### Determination of the biaxial strain in the (010) plane at which VW2CN2 (Cm) attains a prescribed mean nearest-neighbour distance

The task is to find the biaxial strain in the (010) plane at which the mean nearest-neighbour distance of VW2CN2 (Cm) reaches 2.1373 Å, within 0.0040 Å. This is answered by calculations with PBE in CP2K. Runs are possible at -3, -1.5, 0, +1.5 and +3 %, and at no intermediate or other setting.

The initial calculation at -1.5 % yields 2.1120 Å. It is known that stretching a crystal usually moves its atoms apart. As the value so far is too low, the next setting lies on the side this indicates, and the run at 0 % gives 2.1372 Å. This result is acceptable within the tolerance, which ends the search.